This section finds the biaxial strain in the (0001) plane at which LaAlO3 (R-3c) has a maximum zone-centre phonon frequency without LO shift of 827.7 cm⁻¹, within 6.0 cm⁻¹. The runs use PBEsol in the unnamed code. The available runs are limited to -4.5, -3, -1.5 and 0 %.

The first run, at −1.5 %, gives 783.0 cm⁻¹. The result is too low, but one run cannot show which way to move. A second run at −4.5 % gives 846.3 cm⁻¹. A straight line through the last two points crosses the target at about −3.6 %. The run at −3 %, the nearest setting, gives 814.8 cm⁻¹. The best available setting is −3 %, with 814.8 cm⁻¹. It is not within the tolerance of the target, 827.7 cm⁻¹. The target falls between the results of the neighbouring settings −4.5 % and −3 %. Interpolating linearly between them gives about −3.6 %.